## Finding the biaxial strain in the (0001) plane that gives GaN (wurtzite) a target strain normal to the plane

Calculations with r2SCAN in GPAW are used to find at which biaxial strain in the (0001) plane the strain normal to the plane of GaN (wurtzite) comes to −0.909 %, within 0.090 %. Calculations can be done at -1.5, -0.75, +0.75 and +1.5 % only.

A first calculation at −1.5 % yields 0.859 %. The value so far is too high. Since a crystal that is stretched in a plane usually gets thinner across it, the next setting is −0.75 %. It gives 0.425 %.

A straight line through the last two runs reaches the target at about +1.56 %. The nearest available setting is +1.5 %. It gives −0.850 %. This value is within the tolerance of the target. The search took three runs in total.